Among 12 crystals of space group Cmmm that contain nitrogen, a crystal with a volume per atom of 13.84 Å³, within 0.20 Å³, is sought. Calculations with SevenNet-0 in SevenNet 0.13.0 are carried out for one candidate after another.

Below, the mean atomic mass, already known for every candidate, is listed.

```
candidate,mean atomic mass (u)
YIn7N8,62.8
Ti4CN3,30.7
Sc3InN4,38.2
Ti6CN5,30.8
ScAlIn2N4,44.7
HfTiN,80.1
Hf2TiNbN4,69.2
Hf4CN,123.3
YAl7N8,24.4
YGa7N8,43.1
La2Sc4GaInN8,47.1
Nb4CN3,53.2
```

In the earlier results for crystals of space group Cmmm that contain nitrogen, the volume per atom was mostly larger for crystals whose mean atomic mass is higher. This trend guided the order in which candidates were examined.

For the first candidate, YIn7N8, a value of 13.27 Å³ is found. The last value lies below the target. Moving to a higher mean atomic mass, Hf2TiNbN4 (69.2 u) is calculated, and 11.13 Å³ is obtained. Against expectation, Hf2TiNbN4 gives a value further from the target. The mean atomic mass thus does not account for everything, and further candidates are calculated. A crystal with a higher mean atomic mass is required, as the last value is too low. Hf4CN, whose mean atomic mass is 123.3 u, yields 15.99 Å³. A crystal with a lower mean atomic mass is required, as the last value is too high. HfTiN, whose mean atomic mass is 80.1 u, yields 13.97 Å³. The target of 13.84 Å³ is met by HfTiN, with 13.97 Å³.